This search goes through 10 crystals that contain silicon to find one with a mean nearest-neighbour distance of 2.292 Å, within 0.030 Å. The mean nearest-neighbour distance is calculated for one candidate at a time, using LDA in CP2K 2026.2.

Here are the candidates with their known mean atomic mass:

```
candidate,structure,mean atomic mass (u)
Si7Ge,Cm,33.65
SiSe2,CdI2 type,62.01
Si3Ge2SnN8,Pm,32.88
CaMgSiCO6,R3,20.05
Ca2SiGeSn2O10,C2,36.14
In4SiSnO10,Amm2,47.88
SiGe5,P2_1,65.21
CoNi3Si4,R3,43.42
Co3Ni5Si3Ge,Pm,52.26
Cd2SiO4,I4/mmm,45.27
```

In earlier results for crystals that contain silicon, the crystals with a larger mean nearest-neighbour distance were mostly the ones with a higher mean atomic mass, so we use the mean atomic mass to guide the search. The first candidate, Ca2SiGeSn2O10, gives 1.815 Å. The result is below the target, so we move to a higher mean atomic mass and try SiSe2, at 62.01 u. It gives 2.451 Å. A linear estimate based on the last two results lands at a mean atomic mass of about 55.54 u. The nearest remaining candidate, Co3Ni5Si3Ge (52.26 u), gives 2.277 Å. The result falls inside the tolerance, so this crystal is the one we were after.